Finding the pressure that gives TiPt (CsCl type) a chosen lattice parameter a

We look for the pressure that brings the lattice parameter a of TiPt (CsCl type) to 3.0982 Å within 0.0020 Å, using PBEsol in GPAW. Runs are possible at 0, 3, 6 and 9 GPa, and at no other setting.

At 6 GPa, the first calculation yields 3.1126 Å.

We know that pressure usually shortens the lattice parameters. With the current value too high, this points to 9 GPa, which yields 3.0995 Å.

This matches the target 3.0982 Å within the tolerance, so no further run is needed. The search uses two runs.